# Tuning the mean nearest-neighbour distance of Ge2SiN4 (I-42d) by biaxial strain in the (100) plane

For Ge2SiN4 (I-42d), the biaxial strain in the (100) plane that gives a mean nearest-neighbour distance of 1.7686 Å, within 0.0008 Å, is sought with r2SCAN calculations in VASP 6.6.1. Available settings for runs: -2.25, -1.5, -0.75 and 0 %, and none in between.

The search starts at 0 % and gets 1.7703 Å. It is known that stretching a crystal usually moves its atoms apart. With the current value too high, the next setting is -1.5 %, giving 1.7626 Å. The target lies between the results at -1.5 % and 0 %, so -0.75 % is next. It gives 1.7664 Å. No setting meets the target of 1.7686 Å. It lies between the results of the neighbouring settings -0.75 % and 0 %, but neither is within tolerance. The closest is 0 %, at 1.7703 Å. A straight line between the two results reaches the target at about -0.33 %.

All runs, in the order made:

| strain (%) | mean nearest-neighbour distance (Å) |
|---|---|
| 0 | 1.7703 |
| -1.5 | 1.7626 |
| -0.75 | 1.7664 |